## Crystals that contain vanadium screened for a target density of states near the Fermi level

Which of 12 crystals that contain vanadium has a density of states near the Fermi level of 0.89 states/eV per atom, within 0.01 states/eV per atom? The density of states near the Fermi level is calculated for one candidate at a time, with PBEsol in GPAW.

Values of the mean nearest-neighbour distance from earlier calculations are available for all candidates and are listed below.

| candidate | structure | mean nearest-neighbour distance (Å) |
|---|---|---|
| NbVC | P2_1/m | 2.08 |
| VCrSb2 | P-3m1 | 2.68 |
| Zr2Ta2VN5 | P-6m2 | 2.19 |
| HfTaVC3 | P3m1 | 2.18 |
| TiVB2 | P4/mmm | 2.18 |
| ZrV2C | Cmcm | 2.26 |
| VMnCS | P3m1 | 2.14 |
| TiTa2VSi4 | Pmm2 | 2.58 |
| Ta2VW3 | Cmmm | 2.68 |
| TiVCd3Cu3 | P4mm | 2.60 |
| V2Sn | I4/mmm | 2.62 |
| VSi2 | I4/mmm | 2.55 |

In earlier results for crystals that contain vanadium, the mean nearest-neighbour distance and the density of states near the Fermi level mostly rise together: a larger mean nearest-neighbour distance goes with a higher density of states near the Fermi level. This is used to select the next candidate.

The first candidate is Zr2Ta2VN5, and its density of states near the Fermi level comes out as 0.40 states/eV per atom. The result falls short of the target. The next candidate therefore has a larger mean nearest-neighbour distance: VCrSb2 (2.68 Å), which gives 0.89 states/eV per atom. Since this is within the tolerance, this crystal is the one that was looked for.